Finding the pressure that gives Ru (hcp) a chosen c-axis Drude plasma energy

For Ru (hcp), the question is at which pressure the c-axis Drude plasma energy reaches 9.591 eV, within 0.010 eV. Calculations with PBEsol in GPAW 26.7.0 answer it one run at a time. Only the following settings can be computed: 0, 2.5, 5, 7.5 and 10 GPa.

At 7.5 GPa, the starting point, the result is 9.780 eV.

The value is above the target, but from one run we cannot yet tell which way the setting should change. A second run at 5 GPa gives 9.721 eV.

A linear estimate from the last two runs puts the target near -0.5 GPa. The nearest setting we can use is 0 GPa, and it yields 9.597 eV.

The value now falls within the accepted range around the target, so the search is complete after three runs.